One candidate at a time, the formation energy of 9 crystals of space group P-6m2 is calculated with PBEsol+D3(BJ)-ATM in the unnamed plane-wave code until one lies within 0.0300 eV/atom of -0.9262 eV/atom. Listed below is the mean nearest-neighbour distance of every candidate, as obtained in earlier calculations.

```
candidate  mean nearest-neighbour distance (Å)
ReMo3S8                                  2.382
AlGaIn2S6                                2.410
AlGaIn2O6                                1.954
GaInSe2                                  2.524
NbMo3S8                                  2.398
GaInTe2                                  2.655
TaMo3S8                                  2.398
ReMoS4                                   2.382
GaInS2                                   2.414
```

Guiding the choice is a trend seen in earlier results for crystals of space group P-6m2, where a larger mean nearest-neighbour distance mostly goes with a higher formation energy. First in line is GaInTe2, whose formation energy is -0.2237 eV/atom. With the result too high, AlGaIn2S6 is chosen for its smaller mean nearest-neighbour distance of 2.410 Å. It yields -0.7547 eV/atom. Since the result is above the target, the next candidate has a smaller mean nearest-neighbour distance. The choice is ReMo3S8 (2.382 Å), which gives -0.9336 eV/atom. The target of -0.9262 eV/atom is met by ReMo3S8, at -0.9336 eV/atom, after three runs.